The task is to find which of 12 crystals of four elements has an elastic constant C13 of 29.39 GPa, within 4.00 GPa. The elastic constant C13 is calculated for one candidate at a time with r2SCAN in the unnamed code. The volume per atom of each candidate is known from earlier calculations and is listed below.

```
candidate,structure,volume per atom (Å³)
HfTiPC,P4/mmm,14.31
TiTaCN,P4/mmm,10.35
ZnAlSbSe,R3m,26.24
MgHf2ZnO6,R3,11.50
Ag2HgSiTe4,I-42m,31.61
CuPtIrRu,P4mm,13.69
TiWSiC3,P3m1,12.09
CsBa2AsBr2,P-6m2,41.43
Zr2HfCN2,I4/mmm,12.22
YSc3InN5,I4mm,12.37
GaInAg2Te4,I-4,32.38
Ba2ZrNbO6,P4/mmm,14.33
```

In earlier work on crystals of four elements, crystals with a larger volume per atom have mostly shown a lower elastic constant C13. The next candidate is chosen with this in mind.

For HfTiPC, the first candidate, the calculation gave 62.50 GPa.

The value lies above the target. The next calculation was for Ba2ZrNbO6, which has a larger volume per atom (14.33 Å³), and the result was 95.13 GPa.

Against expectation, Ba2ZrNbO6 gave a result further from the target. The volume per atom does not account for everything, and the search goes on. As the value is too high, the search moved to a larger volume per atom, choosing ZnAlSbSe (26.24 Å³). The calculation gave 30.88 GPa.

This identifies the crystal in question, and no further candidates were examined.